The aim is to find the biaxial strain in the (001) plane that gives LiBiTeO6 (Imma) a band gap of 0.720 eV, within 0.010 eV. This is worked out with a series of calculations using r2SCAN in VASP. Results can be obtained for 0, +0.5, +1 and +1.5 % and nothing in between.

We start at +1.5 % and get 0.594 eV. The opening run sat at one end of the range of settings, and its value was too low. With only one direction left to explore, we move to +1 %, which produces 0.645 eV. The value is heading toward the target but falls short, so we push on to +0.5 %, which gives 0.696 eV. That was a step the right way, but not a big enough one. At 0 %, further along, the result is 0.747 eV. The target of 0.720 eV turns out to lie in a gap between two neighbouring settings, 0 % and +0.5 %. Neither result is within the tolerance, so no setting qualifies. The closer one is +0.5 %, with 0.696 eV, and a straight-line estimate between them places the target at about +0.26 %.